The task is to tune the biaxial strain in the (001) plane for GaBP2 (P-4m2) until its band gap is 0.484 eV, give or take 0.010 eV. Each run is an rSCAN calculation in GPAW 26.7.0. Only -1.5, -1, -0.5 and 0 % can be used as settings.

The search begins at 0 %, where the value is 0.642 eV. The first run used the setting at one end of the range, and its value came out too high. Only settings on one side remain, so −0.5 % is next. It gives 0.564 eV.

The last two runs define a straight line. It meets the target at roughly −1.01 %. At −1 %, the nearest setting, we get 0.485 eV. At −1 % we get 0.485 eV. This is within the tolerance, so the search ends here after three runs.